The aim was a uniaxial stress of −14.47 GPa for WO3 (ReO3 type), within 1.00 GPa, by varying the strain along [001] under uniaxial stress. Calculations used PBEsol in VASP 6.6.1. Only -2, -1, +1 and +2 % are available as settings for the runs.

Starting at +1 %, we obtain 6.10 GPa. The current result is too high. Because more stretching needs more tensile stress, the search moved to −1 %, which gave −6.76 GPa. The linear estimate is −2.2 %. The nearest setting we can use is −2 %. It gives −14.23 GPa. The target was −14.47 GPa, and this result is within the tolerance. The search ended after three runs.